**Matching a target mean nearest-neighbour distance within crystals that contain tellurium**

I search 9 crystals that contain tellurium for a mean nearest-neighbour distance of 2.87 Å, within 0.01 Å, calculating each candidate in turn with PBEsol in VASP. The candidates and their known mean atomic mass are as follows.

| candidate | mean atomic mass (u) |
|---|---|
| CdCoTe2 (Cm) | 106.6 |
| Mg4Te3S (Cm) | 64.0 |
| SnTe2O6 (P2_1/c) | 52.2 |
| Cs2TeICl5 (I4mm) | 77.5 |
| Cs2Te (P6_3/mmc) | 131.1 |
| Ge3PbTe2Se2 (C2/m) | 104.8 |
| Cd3Te2S (P3m1) | 104.1 |
| Cd3Te2Se (I4/mmm) | 111.9 |
| Li2GePbTe4 (I-4) | 100.5 |

The choice follows what earlier results show for crystals that contain tellurium, namely that the mean nearest-neighbour distance tends to rise with the mean atomic mass. The search begins with Cd3Te2S. Its mean nearest-neighbour distance is 2.67 Å. The result is below the target. Next is CdCoTe2, with a higher mean atomic mass of 106.6 u, which gives 2.56 Å. The result for CdCoTe2 moved away from the target, against the rule of thumb, so the mean atomic mass is not all that counts. I continue the search. To bring the value up, we take Cs2Te, which has a higher mean atomic mass (131.1 u). This gives 3.77 Å. From the last two results, a linear estimate puts the target at a mean atomic mass of about 112.9 u. Among the remaining crystals, Cd3Te2Se is closest with 111.9 u. It gives 2.87 Å. The result lies within the tolerance, so this crystal is the one sought.